Search among films that contain bismuth for a target surface energy

Which of 10 films that contain bismuth has a surface energy of 0.67 J/m², within 0.03 J/m²? The surface energy is calculated with PBEsol in VASP, one candidate at a time.

Each candidate has a mean nearest-neighbour distance from earlier calculations. These are listed below.

| candidate | crystal structure | film | mean nearest-neighbour distance (Å) |
|---|---|---|---|
| ScBi(001) | rock salt | 8.9 Å | 2.9161 |
| Mg3Bi2(11-20) | P-3m1 | 9.3 Å | 2.9189 |
| GaIn3Bi4(001) | I-42m | 4.9 Å | 2.9765 |
| Lu3NiPt2Bi3(010) | Imm2 | 20.6 Å | 2.7437 |
| PbBi(110) | P4/mmm | 4.9 Å | 3.1925 |
| PdPtBiSb(11-20) | P3m1 | 4.2 Å | 2.6239 |
| GaNiIrBi(010) | Pmn2_1 | 10.5 Å | 2.4866 |
| LiBiO3(11-20) | R-3c | 10.8 Å | 1.9581 |
| La2Bi(100) | I4/mmm | 4.6 Å | 3.2580 |
| MgBi(11-20) | WC type | 3.6 Å | 2.9134 |

The choice of the next candidate follows a trend from earlier results for films that contain bismuth: where the mean nearest-neighbour distance is larger, the surface energy is mostly lower.

For MgBi(11-20), the first candidate, the surface energy is 0.36 J/m².

Below target, so the next candidate is PdPtBiSb(11-20), with a smaller mean nearest-neighbour distance of 2.6239 Å. It gives 0.62 J/m².

By a linear estimate, the target corresponds to a mean nearest-neighbour distance of about 2.5682 Å. Among the remaining crystals, GaNiIrBi(010) at 2.4866 Å is closest. It gives 1.52 J/m².

Total: three runs. Expected mean nearest-neighbour distance of the wanted crystal, from the data and the guiding rule: 2.4866 Å to 2.6239 Å. No untried candidate lies within these bounds, so the search closes here. The closest result was that of PdPtBiSb(11-20), with 0.62 J/m².